Which of 13 crystals of space group P3m1 that contain selenium has a formation energy of -0.326 eV/atom, within 0.020 eV/atom? We calculate the formation energy with PET-OMAD-S+D3(BJ) in UPET 0.3.1, one candidate at a time. The following table collects the mean nearest-neighbour distance of the candidates, as earlier calculations give it.

```
candidate    mean nearest-neighbour distance (Å)
WSeS                                      2.4403
Al3GaTe2SeS                               2.4826
ZnHgSe2                                   2.4857
Bi2TeSe                                   2.9803
Al4Te2SeS                                 2.4988
W4Te3Se5                                  2.5633
Zn5CdTe3Se3                               2.4939
Cd3Te2Se                                  2.7005
W4Se5S3                                   2.4505
Zn2SeS                                    2.3275
W2Mo2TeSe6S                               2.5039
NaPTeSe                                   2.5457
Al4SeS3                                   2.3328
```

Among crystals of space group P3m1 that contain selenium, a larger mean nearest-neighbour distance mostly goes with a higher formation energy, as earlier results show. The search uses this to choose its candidates.

1. For Zn2SeS, the first candidate, the calculated formation energy is -0.724 eV/atom.
2. The value falls short, so the search moves to a larger mean nearest-neighbour distance. W4Te3Se5, at 2.5633 Å, returns -0.355 eV/atom.
3. The result lies below the target. We therefore turn to Cd3Te2Se, whose mean nearest-neighbour distance of 2.7005 Å is larger, and obtain -0.326 eV/atom.

So the search ends here, with the crystal it looks for.